## Screening films that contain sodium for a target band gap

We search 9 films that contain sodium for one with a band gap of 1.754 eV within 0.100 eV, calculating band gap with LDA in CP2K 2026.2 for one candidate at a time.

The mean nearest-neighbour distance of the candidates, known from previous calculations, is listed below.

```
candidate	crystal structure	film	mean nearest-neighbour distance (Å)
NaAlSi(100)	P4/nmm	10.3 Å	2.67
NaAsBrF5(001)	–	8 Å, Br at the surface	1.89
NaSbO2(001)	C2/c	8.7 Å	2.05
NaMgSb(001)	P4/nmm	7.6 Å	3.04
NaAsClF5(001)	–	8 Å, Cl at the surface	1.87
NaBiS2(11-20)	R-3m	6.1 Å	2.74
Na2Se(110)	antifluorite	4.8 Å	2.79
Na3Bi(10-10)	P6_3/mmc	14.0 Å	2.99
NaAsF6(001)	–	8 Å, F at the surface	1.80
```

Earlier results for films that contain sodium show that a larger mean nearest-neighbour distance mostly accompanies a smaller band gap. This trend guides the choice of candidates.

Initial candidate: NaSbO2(001), with 1.609 eV. The result is too low. Next is a crystal with a smaller mean nearest-neighbour distance: NaAsClF5(001), with 1.87 Å. It gives 3.471 eV. From a linear fit to the last two results, the target corresponds to a mean nearest-neighbour distance near 2.04 Å. NaAsBrF5(001), at 1.89 Å, is calculated next: 2.752 eV. The search ends without a match. Based on the results so far and the rule guiding the search, the sought crystal should have a mean nearest-neighbour distance between 1.89 Å and 2.05 Å, but none of the untried candidates falls in this range. The closest result is that of NaSbO2(001), with 1.609 eV.